For FeS2 (Pnnm), at which pressure does the lattice parameter b come to 5.255 Å within 0.006 Å? This is settled by LDA calculations in GPAW. We can run at 0, 5, 10 and 15 GPa and at no other settings.

Starting at 15 GPa, the result is 5.189 Å. Current result too low. Physically, pressure usually shortens the lattice parameters. That points towards 10 GPa, which returns 5.222 Å. By a linear estimate the target sits at about 5.0 GPa, so the next run is at the nearest available setting, 5 GPa. Result: 5.258 Å. That is near enough to 5.255 Å. Search finished after three runs.